The question is which biaxial strain in the (110) plane gives Y3InC (Pm-3m) a strain normal to the plane of −0.50 %, with a tolerance of 0.10 %. Runs with PET-OMat-S in UPET 0.3.1 settle it. Our calculations admit no settings other than -2.4, -1.2, +1.2 and +2.4 %.

The search opens with a run at −1.2 %. It yields 0.51 %.

So far the value is too high. Given that a crystal that is stretched in a plane usually gets thinner across it, the search turns to +1.2 %, where the calculation yields −0.48 %.

With this value inside the tolerance, the search stops. It takes two runs in all.